## Pressure as a control on the mean nearest-neighbour distance of TaVO5 (Pm)

For TaVO5 (Pm), the question is which pressure yields a mean nearest-neighbour distance of 1.8174 Å within 0.0009 Å. Calculations with PBE, carried out in CP2K, provide the answer. Calculations are available only at the following settings: 0, 5, 10, 15 and 20 GPa.

The first run, at 0 GPa, gives 1.8226 Å.
The current value is too high, and the physics offers a clear guide here: pressure usually brings the atoms closer together. Following this, the search turns to 5 GPa, where the value is 1.8172 Å.
The value falls within the tolerance, and the search stops here, having used two runs.
An interpolation between the runs places the exact value of 1.8174 Å near 4.81 GPa.